This search targets a formation energy of -1.147 eV/atom (within 0.080 eV/atom) among 12 crystals that contain scandium. I calculate candidates one by one with r2SCAN+D3(BJ) in the unnamed plane-wave code.

The table gives the volume per atom of every candidate, as obtained in earlier calculations.

<table>
<tr><th>candidate</th><th>structure</th><th>volume per atom (Å³)</th></tr>
<tr><td>ScVO4</td><td>I4_1/a</td><td>10.3</td></tr>
<tr><td>ScInCu2O4</td><td>P-3m1</td><td>13.0</td></tr>
<tr><td>ScInS3</td><td>P3m1</td><td>24.3</td></tr>
<tr><td>Sc3In2N5</td><td>I4/mmm</td><td>11.8</td></tr>
<tr><td>Sc2ReO5</td><td>P4/n</td><td>10.9</td></tr>
<tr><td>LiScO2</td><td>R-3m</td><td>12.3</td></tr>
<tr><td>ScAlCuAgS4</td><td>I-4</td><td>20.6</td></tr>
<tr><td>ScAgO2</td><td>P4/mmm</td><td>13.9</td></tr>
<tr><td>ScGa3O6</td><td>R32</td><td>10.1</td></tr>
<tr><td>ScPSe2S2</td><td>C2</td><td>24.3</td></tr>
<tr><td>ScSiS3</td><td>P-31m</td><td>21.2</td></tr>
<tr><td>MgSc2Se4</td><td>R-3m</td><td>27.2</td></tr>
</table>

I guide the selection by a trend seen in earlier results for crystals that contain scandium: a larger volume per atom mostly comes with a higher formation energy.

1. The first candidate is ScAgO2, for which I obtain -1.823 eV/atom.
2. Since the value is too low, the next candidate should have a larger volume per atom. I take ScAlCuAgS4 (20.6 Å³), which yields -1.169 eV/atom.

I therefore take this crystal as the one I was looking for, since its result meets the target within the tolerance. In total I made two runs.